Calculations with r2SCAN-L in VASP 6.6.1 were used to find the biaxial strain in the (11-20) plane that brings the volume per atom of SiC (wurtzite) to 10.474 Å³ within 0.020 Å³. The computed settings are restricted to 0, +0.8, +1.6 and +2.4 %.

The search starts at +2.4 %, with a result of 10.770 Å³. Because stretching a crystal usually gives it more volume and the present value is too high, setting +1.6 % was taken next. It gave 10.620 Å³.

The last two results, connected by a straight line, meet the target at about +0.82 %. At +0.8 %, the closest available setting, the result is 10.474 Å³. This meets the target within the tolerance, so the search terminates.

The following table lists all runs in chronological order.

```
strain (%),volume per atom (Å³)
2.4,10.770
1.6,10.620
0.8,10.474
```